Using VASP with PBEsol, we calculate the formation energy of 10 crystals that contain hafnium one at a time, until one reaches -0.62 eV/atom within 0.10 eV/atom. Known values of the mean nearest-neighbour distance, taken from earlier calculations, are given for all candidates in the table.

| candidate | structure | mean nearest-neighbour distance (Å) |
|---|---|---|
| HfTi6TaSi8 | Pmm2 | 2.6119 |
| ZrHfGa6 | I4mm | 2.7723 |
| HfTi3O8 | C2/m | 1.9584 |
| HfTiV2N4 | Pmm2 | 2.0648 |
| Hf3Ti3N4O6 | Cm | 1.9710 |
| Sr2ZrHfO6 | Pmna | 2.1582 |
| Zr2HfNbSi4 | Pmm2 | 2.6725 |
| Zr2HfMoF12 | R-3m | 2.0227 |
| ZrHf2CN2 | Imm2 | 2.2534 |
| HfTaGe2 | P4/mmm | 2.6337 |

The choice is guided by earlier results for crystals that contain hafnium: where the mean nearest-neighbour distance is larger, the formation energy is mostly higher as well.

1. The first candidate is Sr2ZrHfO6, with a formation energy of -3.46 eV/atom.
2. Below target, so we choose a larger mean nearest-neighbour distance. ZrHfGa6 (2.7723 Å) gives -0.50 eV/atom.
3. A linear estimate based on the last two results gives a mean nearest-neighbour distance of about 2.7474 Å. Of the remaining crystals, Zr2HfNbSi4 is closest at 2.6725 Å, and its result is -0.55 eV/atom.

Here the search ends, since this is the crystal that was looked for.